The volume per atom of SiGe2C (P-4m2) is to be brought to 16.08 Å³, within 0.07 Å³, by adjusting the biaxial strain in the (001) plane. Each run is an r2SCAN calculation in VASP 6.6.1. The available runs are limited to the settings -3, -1.5, 0, +1.5 and +3 %.

The search begins at +3 %, which gives 17.07 Å³.

It is known that stretching a crystal usually gives it more volume. With the current value too high, the appropriate next setting is therefore 0 %, giving 16.40 Å³.

A straight line through the last two runs reaches the target at about -1.4 %. The nearest available setting, -1.5 %, gives 16.06 Å³.

This falls within the tolerance of the target, so the search ends.